# Worked example: the strain along [11-20] under uniaxial stress at which TiSn3SeS7 (P3m1) reaches a given volume per atom

We wish to know the strain along [11-20] under uniaxial stress at which the volume per atom of TiSn3SeS7 (P3m1) comes to 22.23 Å³, give or take 0.03 Å³. Calculations with rev-vdW-DF2, carried out in VASP 6.6.1, will settle the question. We are restricted to the settings -4.5, -3, -1.5 and 0 %, since runs are possible at these and at no others.

Starting at 0 %, the result is 22.59 Å³.

As the current value is too high and stretching a crystal usually gives it more volume, the search moves to -3 %. This gives 22.24 Å³. This is within the tolerance, so the search stops here.